## Screening crystals of space group R3m for a chosen minimum optical phonon frequency

Among 10 crystals of space group R3m, one with a minimum optical phonon frequency of 25.2 cm⁻¹, within 3.0 cm⁻¹, is sought. Candidates are calculated one at a time with PET-OMat-S in UPET 0.3.1. The bulk modulus of the candidates, taken from earlier calculations, is listed below.

| candidate | bulk modulus (GPa) |
|---|---|
| Ti2Al3PtRu4 | 204.0 |
| AlGa6Sb7 | 46.2 |
| CoNi2Pt | 205.6 |
| Be3HgSe2S2 | 65.7 |
| Sc2AlGa2N5 | 199.8 |
| Cd4HgTe4Se | 35.4 |
| MgBe3Se2S2 | 68.5 |
| Si4Pb | 62.4 |
| Sc3HfRu8 | 199.5 |
| TiSiC2 | 172.0 |

Earlier results for crystals of space group R3m show that those with a higher bulk modulus mostly have a higher minimum optical phonon frequency. This guides the choice. The first result, for Ti2Al3PtRu4, is 109.5 cm⁻¹. The value is too high, so Be3HgSe2S2 is tried next for its lower bulk modulus of 65.7 GPa. It gives 27.1 cm⁻¹. This is the crystal that was looked for, and the search ends.